The question now is at which pressure the volume per atom of MgZn3O4 (Cm) reaches 11.26 Å³, to within 0.03 Å³. I answer it with LDA calculations in SIESTA 5.4.2. I can only run the calculation at 0, 2.5, 5 and 7.5 GPa, so I will restrict the search to these settings.

At 0 GPa I obtain 11.44 Å³. The current result is too high. I use the fact that pressure lowers the volume per atom, so 5 GPa is the natural next step. It gives 11.10 Å³. The linear estimate from the last two runs is about 2.6 GPa. The nearest setting I can use is 2.5 GPa, and there I obtain 11.26 Å³. That meets the target 11.26 Å³ within the tolerance, and I stop.